For AlN (zinc blende), the volume per atom depends on the pressure. This search finds the pressure that gives a volume per atom of 10.38 Å³, within 0.02 Å³. The calculations are done with PBEsol in the unnamed plane-wave code. Only the settings -2, -1, 0, 0.9, 2.1, 4.5, 9, 22.5 and 30 GPa are available for runs.

The starting setting is 9 GPa. The calculated value there is 10.06 Å³. The value so far is too low. Since pressure lowers the volume per atom, the next setting is taken from the side this points to. That setting is 4.5 GPa. It gives 10.26 Å³. The last two results define a straight line. This line meets the target at about 1.80 GPa. The next run uses the nearest setting, 2.1 GPa, and gives 10.38 Å³. This meets the tolerance. The workflow ends the search.

Each run of the workflow has one row in the table below. The rows keep the order of the runs.

\begin{tabular}{lr}
\hline
pressure (GPa) & volume per atom (Å³) \\
\hline
9 & 10.06 \\
4.5 & 10.26 \\
2.1 & 10.38 \\
\hline
\end{tabular}